### Finding a crystal with the right formation energy among crystals that contain cadmium

Let's find a crystal among 13 crystals that contain cadmium whose formation energy is -0.5246 eV/atom, within 0.0500 eV/atom. We run SevenNet 0.13.0 with SevenNet-l3i5 on one candidate at a time. We start from what earlier calculations tell us about the volume per atom of each candidate:

| candidate | structure | volume per atom (Å³) |
|---|---|---|
| Al2Cd4AuIr | R3m | 20.46 |
| Cd4Fe2Te3Se3 | Pm | 30.23 |
| ZnCdTeSe | R3m | 29.69 |
| ZnCdCu2O4 | P4/mmm | 10.83 |
| MgZnCd2S2O2 | Amm2 | 19.68 |
| YCd4BiO4 | P4/mmm | 19.37 |
| MgCd2Hg3O6 | Cm | 16.90 |
| Cd3Bi2 | Pn-3m | 35.49 |
| In8CdAu | C222 | 26.65 |
| Mg3CdF8 | Cmcm | 12.48 |
| MgZnCd4O6 | Cm | 15.32 |
| Cd5Se4S | R3m | 29.16 |
| Cd4PbS5 | C2/m | 22.03 |

We can use a trend from earlier results: among crystals that contain cadmium, the volume per atom and the formation energy mostly rise together. So when the formation energy should be higher, we pick a candidate whose volume per atom is larger. We start with Mg3CdF8, and its formation energy comes out as -3.2195 eV/atom. This is below the target. The next crystal is Cd3Bi2, whose volume per atom of 35.49 Å³ is larger. It gives 0.0914 eV/atom. Linearly, the last two results point to a volume per atom near 31.21 Å³. The closest candidate still open is Cd4Fe2Te3Se3 at 30.23 Å³, which gives -0.2991 eV/atom. From the last two results, a straight line says we need a volume per atom of roughly 27.19 Å³. Among the remaining crystals, In8CdAu is nearest with 26.65 Å³. Its result is -0.0651 eV/atom. In8CdAu doesn't follow the rule of thumb, since its result lies further from the target. So there is more to it than the volume per atom. Since the value exceeds the target, the next candidate should have a smaller volume per atom. I chose Cd4PbS5 (22.03 Å³) and obtained -0.5111 eV/atom. That settles it: this is the crystal we were looking for, found after five runs.